Calculations with MACE-MPA-0 in MACE 0.3.16 determine the strain along [010] under uniaxial stress at which the volume per atom of W2Mo2Si5Ge3 (Pm) comes to 14.413 Å³, within 0.020 Å³. Settings other than 0, +1, +2 and +3 % are not available.

A first run at 0 % yields 14.212 Å³.

The value so far is too low. Since stretching a crystal usually gives it more volume, the next setting is +2 %, which gives 14.410 Å³. The target 14.413 Å³ is met within the tolerance, which ends the search after two runs.